The question here is at which biaxial strain in the (001) plane the Fermi velocity of TiNbC2 (P4/mmm) reaches 6.23 ×10⁵ m/s, within 0.02 ×10⁵ m/s, and we answer it with PBEsol calculations in ABINIT 10.8.3. What we have to work with is a fixed set of settings, namely 0, +1.5, +3 and +4.5 %.

The first run is at 0 %, and it comes out at 6.42 ×10⁵ m/s. The first run lay at the limit of the available settings, and its value is too high. Of the settings left, +3 % is taken next. The result is 6.24 ×10⁵ m/s. So we have hit the target of 6.23 ×10⁵ m/s within the tolerance, and it took two runs in total.